## Screening crystals that contain gadolinium for a target net spin moment per atom

Target: a net spin moment per atom of 1.79 μB within 0.08 μB, among 12 crystals that contain gadolinium. Each candidate is calculated in turn with PBE in VASP 6.6.1.

Values of mean nearest-neighbour distance for the candidates, taken from earlier calculations:

<table>
<tr><th>candidate</th><th>structure</th><th>mean nearest-neighbour distance (Å)</th></tr>
<tr><td>GdCo4B4</td><td>P4_2/nmc</td><td>2.01</td></tr>
<tr><td>Gd2ScAlO6</td><td>P4/mmm</td><td>2.06</td></tr>
<tr><td>LaGdTeO2</td><td>P3m1</td><td>2.51</td></tr>
<tr><td>GdMnPb</td><td>P6_3/mmc</td><td>2.99</td></tr>
<tr><td>GdZn3</td><td>Pmmm</td><td>3.04</td></tr>
<tr><td>GdNbO4</td><td>Cmmm</td><td>2.04</td></tr>
<tr><td>KGdSeO</td><td>R3m</td><td>2.70</td></tr>
<tr><td>GdCo2SiGe</td><td>I4mm</td><td>2.44</td></tr>
<tr><td>Gd2SeO2</td><td>P-3m1</td><td>2.46</td></tr>
<tr><td>GdInO3</td><td>C2/m</td><td>2.17</td></tr>
<tr><td>GdZnHgPt</td><td>F-43m</td><td>2.99</td></tr>
<tr><td>KGdMo2O6</td><td>P4/mmm</td><td>2.13</td></tr>
</table>

Among crystals that contain gadolinium, those with a larger mean nearest-neighbour distance have mostly had a larger net spin moment per atom in earlier results, and the choice of candidates follows this. GdCo2SiGe comes first and gives 1.42 μB. The result is too low, so KGdSeO follows, with a larger mean nearest-neighbour distance of 2.70 Å. It yields 1.75 μB. With the result inside the tolerance of the target, this crystal is the one sought. The search took two runs.